## The biaxial strain in the (0001) plane at which GaAs (wurtzite) reaches a chosen strain normal to the plane

We look for the biaxial strain in the (0001) plane that brings the strain normal to the plane of GaAs (wurtzite) to 0.60 %, allowing a deviation of 0.06 %. Each run uses PET-OMAD-S in UPET. The available settings are -1.5, -0.75, +0.75 and +1.5 %, and no other values can be run.

Starting at -0.75 %, we obtain 0.29 %. It is known that a crystal that is stretched in a plane usually gets thinner across it. Since the value so far is too low, this points the search toward -1.5 %, and that setting gives 0.59 %. No more runs are needed, since this result is within the tolerance of the target.